Crystals of two elements: screening for a target density

This entry records a search among 10 crystals of two elements for one with a density of 14.94 g/cm³, to within 0.30 g/cm³. Candidates are calculated one after another using r2SCAN in VASP. For all candidates, the mean atomic mass is available in advance. The values are as follows.

\begin{tabular}{lrr}
\hline
candidate & structure & mean atomic mass (u) \\
\hline
CdH2 & fluorite & 38 \\
Au8S & F-43m & 179 \\
TiS2 & I-42d & 37 \\
ZrSe & NiAs type & 85 \\
Al3Cu2 & P-3m1 & 42 \\
ZnSe & zinc blende & 72 \\
MgAu & NiAs type & 111 \\
Ca2C & antifluorite & 31 \\
ZrAl3 & Cu3Au type & 43 \\
InGe & CsCl type & 94 \\
\hline
\end{tabular}

Previous results for crystals of two elements point to a common tendency, namely that a higher mean atomic mass mostly accompanies a higher density. This informs the choice.

For ZrAl3, the first candidate, the calculation gave 4.20 g/cm³. Too low. Following the rule of thumb, Au8S was chosen next for its higher mean atomic mass of 179 u, and it gave 14.98 g/cm³. This identifies the crystal in question, and no further candidates were examined.